We search 13 crystals that contain niobium for a shear modulus of 89 GPa, within 3 GPa, calculating one candidate at a time with PET-MAD-S 1.6 in UPET.

We begin from the formation energies obtained in earlier calculations, shown for each candidate in the table that follows.

```
candidate,structure,formation energy (eV/atom)
Nb2AsP,P1,-0.946
TiNb3WC5,R3m,-0.600
TaNbMo3,Cm,-0.103
TaNbS8,P422,-0.702
Ta2Nb4N3,C2/m,-1.057
TiNbCN,Cm,-1.258
Zr4Nb3N7,C2/m,-1.614
NbMo5,Cmmm,-0.022
Ti2NbAl9,C2/m,-0.452
TiTa2NbC4,R3m,-0.826
HfNb2WN4,P-6m2,-1.151
ScNbB2,Pmn2_1,-0.766
Ti3Ta2NbC6,P3m1,-0.914
```

To decide which candidate to try, we rely on earlier results for crystals that contain niobium, in which those with a higher formation energy mostly have a lower shear modulus. The first candidate is Ti3Ta2NbC6, whose shear modulus comes out at 169 GPa. The result is too high, so we pick TaNbMo3, which has a higher formation energy of -0.103 eV/atom. Its calculation gives 79 GPa. As this falls short, the next choice is Ti2NbAl9, whose formation energy of -0.452 eV/atom is lower, and its result is 91 GPa. The search is thus finished after three runs, since this crystal is the one we set out to find.